We search 12 crystals that contain carbon for one with a Young's modulus of 96.1 GPa, give or take 10.0 GPa, running MACE-MPA-0 in MACE for one candidate at a time.

Below, the table gives each candidate with its formation energy from earlier calculations.

| candidate | structure | formation energy (eV/atom) |
|---|---|---|
| Ca4CSI2 | C2/m | -1.19 |
| Si6GeSnC6 | R3m | 0.09 |
| Si7Ge3SnC5 | Cm | 0.32 |
| HfTaNb2C4 | C2/m | -0.72 |
| GeSn3C2 | C222_1 | 0.62 |
| Ta2SiC | Pmm2 | -0.18 |
| Zr5Al2C3 | R-3m | -0.74 |
| Si6GeSn2C3 | Cm | 0.34 |
| GeSn2C | P-4m2 | 0.50 |
| HfTaSiC | R3m | -0.60 |
| Ti2Nb2CN3 | I4/mmm | -1.22 |
| HfTa3As2C2 | P3m1 | -0.39 |

For crystals that contain carbon, earlier results link a higher formation energy to a lower Young's modulus in most cases. That guides which candidate comes next.

1. We start with Si6GeSnC6 and get 209.3 GPa.
2. That is too high, so we move to a crystal with a higher formation energy: GeSn3C2, at 0.62 eV/atom. It gives 94.1 GPa.

This crystal fits 96.1 GPa, so the search closes after two runs.